Search among crystals of space group Cm for a target minimum direct gap

I looked among 10 crystals of space group Cm for a minimum direct gap of 0.8 eV, within 0.1 eV. The minimum direct gap was calculated for one candidate after another, with PBEsol in GPAW 26.7.0.

Earlier calculations give the formation energy of all candidates, as listed below.

| candidate | formation energy (eV/atom) |
|---|---|
| MgZnCd2Se4 | -0.737 |
| Cd6Te5Se | -0.400 |
| Al6Sb3AsP2 | -0.262 |
| Ga5SbAs4 | -0.260 |
| Zn2CdHgS4 | -0.595 |
| AlGa5Sb6 | -0.133 |
| Cd7HgS8 | -0.588 |
| Li2HgSiTeSe3 | -0.634 |
| MgZn3Se4 | -0.790 |
| SbAs3Te5Se | -0.054 |

I relied on a trend seen in earlier results for crystals of space group Cm: where the formation energy is higher, the minimum direct gap mostly falls.

A first run for SbAs3Te5Se gives 0.3 eV.

Too low, so I looked for a lower formation energy and took Cd6Te5Se (-0.400 eV/atom). The result is 0.6 eV.

The linear estimate from the last two results is a formation energy of about -0.631 eV/atom. Among the remaining crystals, Li2HgSiTeSe3 with -0.634 eV/atom is nearest, and its result is 1.1 eV.

Too high, so I looked for a higher formation energy and took Cd7HgS8 (-0.588 eV/atom). The result is 0.8 eV.

I stopped at Cd7HgS8, which gives 0.8 eV and so meets the target.